This section searches for the share of As replaced by Bi at which InAs (zinc blende) has a lattice parameter a of 6.86 Å, within 0.03 Å. The runs use SevenNet-0 in SevenNet. At present, the runs are limited to 0, 25, 75 and 100 %.

First, at 75 %: 6.70 Å. One run cannot show the direction, and this one came out too low. The next run, at 0 %, gives 6.19 Å.

The last two runs, joined by a straight line, point to about 99 %. The nearest setting available is 100 %, and it gives 6.85 Å. Since this lies within the tolerance of the target, no further runs are needed.